We determine the share of Au replaced by Co at which the density of ThAu2 (P6/mmm) reaches 14.499 g/cm³ to within 0.200 g/cm³, using PBEsol calculations in the unnamed plane-wave code. Runs are available exclusively at 0, 25, 50 and 100 %, and no intermediate settings were examined.

The first calculation, at 50 %, gives 13.268 g/cm³. This falls short of the target, and a single run does not indicate the direction of change, so a second run is performed at 25 %, giving 14.533 g/cm³. Agreement with 14.499 g/cm³ is thus achieved within the tolerance, concluding the search after two runs.